For CdHgS2 (P3m1) we are looking for the strain along [11-20] under uniaxial stress that gives a mean nearest-neighbour distance of 2.5826 Å, with a tolerance of 0.0004 Å. The calculations use PET-OMat-S in UPET. Keep in mind that runs are possible only at -2, -1, 0, +1 and +2 %, and at no other setting.

Starting at 0 %, we get 2.5806 Å. The value so far is too low. We know that stretching a crystal usually moves its atoms apart, so the next setting should be on the side this points to. That is +2 %, and it gives 2.5829 Å.

That is within the tolerance of the target, so the search ends here. An interpolation between the runs suggests that exactly 2.5826 Å is reached at about +1.74 %.